For InB5N6 (P-62m), we need the pressure at which its lattice parameter a comes to 4.6093 Å within 0.0010 Å. We find it with r2SCAN+D3(BJ) runs in VASP 6.6.1. Runs can only be done at 0, 2, 4 and 6 GPa.

First, at 0 GPa: 4.6348 Å. It is known that pressure usually shortens the lattice parameters. As the current value is too high, the search moves to 2 GPa and obtains 4.6254 Å. The linear estimate from the last two runs is about 5.4 GPa. At 6 GPa, the nearest setting available, the result is 4.6089 Å. Since this falls within the tolerance, no further run is needed.

For reference, all runs appear in the following table in order of execution.

| pressure (GPa) | a (Å) |
|---|---|
| 0 | 4.6348 |
| 2 | 4.6254 |
| 6 | 4.6089 |